**Choice of a crystal with a prescribed ionisation energy from sheets that contain boron**

Which of 12 sheets that contain boron comes to an ionisation energy of 6.1 eV, within 0.1 eV? Calculations with LDA in CP2K, made one candidate at a time, answer this. For each candidate, the mean nearest-neighbour distance was already available from earlier calculations. These values are as follows.

| candidate | form | mean nearest-neighbour distance (Å) |
|---|---|---|
| B2PN | single layer | 1.548 |
| AlBP2 | single layer | 1.948 |
| B2SbN | single layer | 1.638 |
| BN | 2 layers | 1.437 |
| AlBSb2 | single layer | 2.233 |
| B4PN3 | 2 layers | 1.502 |
| AlBN2 | single layer | 1.524 |
| AlB3N4 | single layer | 1.486 |
| B4P3N | single layer | 1.633 |
| AlBAs2 | single layer | 2.036 |
| BAs | single layer | 1.926 |
| Al3BN4 | single layer | 1.605 |

The choice was guided by earlier results for sheets that contain boron, in which a larger mean nearest-neighbour distance mostly came with a lower ionisation energy.

A first calculation for Al3BN4 gave 5.6 eV. To bring the value up, I chose BN, whose mean nearest-neighbour distance is smaller at 1.437 Å. Its result was 6.1 eV. This crystal is the one that was sought, and the search ended after two runs.